Task: find the strain along [001] under uniaxial stress that gave GaIn3Te2Se2 (C2) a volume per atom of 30.524 Å³, to within 0.007 Å³. The calculations were done with r2SCAN in VASP 6.6.1. Calculations were limited to the settings -2.4, -1.6, -0.8 and 0 %.

We began at 0 % and obtained 30.625 Å³. Given a value that was too high, and given that stretching a crystal usually gives it more volume, the search moved to −0.8 %. The calculation returned 30.576 Å³. A straight line through the last two runs reached the target at about −1.65 %. The nearest available setting was −1.6 %, which gave 30.525 Å³. This was within the tolerance of the target, and the search ended after three runs.